I looked among 13 crystals of space group P4/mmm that contain carbon for a Fermi velocity of 4.23 ×10⁵ m/s, within 0.20 ×10⁵ m/s. The Fermi velocity was calculated for one candidate after another, with WC in FLEUR. Before the calculations, the crystal structures had been relaxed with PBEsol. For all candidates, the mean atomic mass was known beforehand. It is listed here.

```
candidate,mean atomic mass (u)
TiAlC2,24.7
HfNbC2,73.9
ZrTiCN,41.3
TiSiCN,25.5
ZrVC2,41.5
HfTiCN,63.1
ZrTaCN,74.5
ZrCrCN,42.3
TiMoCN,42.5
ZrAlC2,35.6
ZrNbCN,52.5
TaNbC2,74.5
TiTaCN,63.7
```

For crystals of space group P4/mmm that contain carbon, earlier results indicate that a higher mean atomic mass mostly goes with a higher Fermi velocity, and I chose the candidates with this in mind.

I started with TiTaCN, which gives 8.04 ×10⁵ m/s. That is too high, so I turned next to a crystal with a lower mean atomic mass: TiSiCN, whose mean atomic mass is 25.5 u. It gives 6.80 ×10⁵ m/s. Since the result is too high, the next candidate has a lower mean atomic mass. I chose TiAlC2 (24.7 u), which gives 4.27 ×10⁵ m/s. This is the crystal sought, with a value that matches 4.23 ×10⁵ m/s within the tolerance.